At which thickness of a film with (10-10) faces does the ionisation energy of GaAs (wurtzite) reach 5.717 eV within 0.007 eV? Determined by calculations with PBE0@PBE in GPAW 26.7.0. Geometries come from a relaxation with PBE. Only the settings 7, 10.5, 14 and 17.5 Å are available for runs.

The first run, at 10.5 Å, gives 5.628 eV. Too low, direction unknown from one run. Second run at 7 Å gives 5.716 eV. That matches 5.717 eV within tolerance, and the search stops here, after two runs.